## Pressure needed for the target density of ZnSnO2 (P4mm)

At which pressure does the density of ZnSnO2 (P4mm) come to 5.90 g/cm³, within 0.05 g/cm³? We answer this with r2SCAN+rVV10 calculations in the unnamed code. Runs are possible only at 0, 1.5, 3, 4.5 and 6 GPa.

We start at 0 GPa and obtain 5.38 g/cm³. It is known that pressure raises the density. With the value too low, the next setting is 3 GPa, and it gives 5.93 g/cm³. That lies within tolerance of the target of 5.90 g/cm³. The search ends after two runs.